### Steering the mean nearest-neighbour distance of NbFeSb (half-Heusler) with the shear strain between [001] and [110]

The goal is to find the shear strain between [001] and [110] at which the mean nearest-neighbour distance of NbFeSb (half-Heusler) comes to 2.58 Å, give or take 0.01 Å. The tool for this is PET-OMat-S, run in UPET 0.3.1. The calculations could be run only at 0, +2.25, +4.5 and +6.75 %.

At +4.5 %, the first calculation yields 2.53 Å. The value is too low. One run cannot tell us the direction, so we try +6.75 % next. The result is 2.50 Å. A linear estimate from the last two runs puts the target near +0.7 %. We run at 0 %, the nearest setting. The result is 2.58 Å. With 2.58 Å at 0 %, the target of 2.58 Å is met. Three runs were needed in all.